Which of 10 crystals of space group I4_1/amd has an effective electron mass of 0.62 mₑ, to within 0.09 mₑ? I answer it with PBE in GPAW 26.7.0, one candidate after another.

From earlier calculations, the candidates have the following values of minimum direct gap.

| candidate | minimum direct gap (eV) |
|---|---|
| MgZnF4 | 4.350 |
| YBiO4 | 0.868 |
| SrCu2O2 | 1.758 |
| CsReO4 | 4.362 |
| TiO2 | 2.424 |
| CsReSe4 | 0.670 |
| LiBiO2 | 0.532 |
| CaMnS2 | 1.235 |
| SnSiO4 | 1.999 |
| TaBiSe4 | 2.487 |

Among crystals of space group I4_1/amd, a larger minimum direct gap mostly goes with a larger effective electron mass, according to earlier results. That guides which candidate I try.

1. LiBiO2 goes first, at 0.19 mₑ.
2. Too low, so I move to a larger minimum direct gap. CaMnS2 has 1.235 eV and comes out at 0.67 mₑ.

This meets the target 0.62 mₑ within the tolerance, and the search ends with this crystal.